Question: at which pressure does the mean nearest-neighbour distance of Hf3Ti3N4 (R32) reach 2.109 Å, within 0.002 Å? Calculations with PET-OMat-S in UPET 0.3.1 are used to answer it. Runs are available only at 0, 4, 8 and 16 GPa.

First, at 0 GPa: 2.158 Å. The value so far is too high. Since pressure usually brings the atoms closer together, the next run moves to 8 GPa, which gives 2.134 Å. From the last two points, a linear estimate places the target at about 16.3 GPa. The run at 16 GPa, the closest setting, returns 2.110 Å. Since this is within tolerance, the search ends after three runs.